Target: a volume per atom of 14.33 Å³ for Si4GeSn2C5 (P3m1), within 0.03 Å³. The setting varied is biaxial strain in the (10-10) plane, and the volume per atom is calculated with SevenNet-0 using SevenNet 0.13.0. Only the following settings can be checked: 0, +1.2, +2.4 and +3.6 %.

The first run, at 0 %, gives 13.92 Å³. At this stage the value is too low. Given that stretching a crystal usually gives it more volume, +2.4 % is the setting to try. It returns 14.33 Å³. That is within tolerance of the target, so the search stops here.